Locating the biaxial strain in the (001) plane that gives Ga6Se7 (P2_1/m) a chosen density

This brief seeks the biaxial strain in the (001) plane that brings the density of Ga6Se7 (P2_1/m) to 5.831 g/cm³ within 0.006 g/cm³, using PBEsol in GPAW. The available settings are limited to 0, +0.5, +1 and +1.5 %.

First run: 5.870 g/cm³ at 0 %.

So far the value is too high. It is known that stretching a crystal usually lowers its density. Accordingly, +0.5 % is tried next and gives 5.842 g/cm³.

The last step went the right way but not far enough, so the next run is at +1 %. It gives 5.814 g/cm³.

The search ends without a match. The target of 5.831 g/cm³ falls between the results for neighbouring settings +0.5 % and +1 %, yet both miss the tolerance. +0.5 % comes closest, with 5.842 g/cm³, and linear interpolation puts the target near +0.70 %.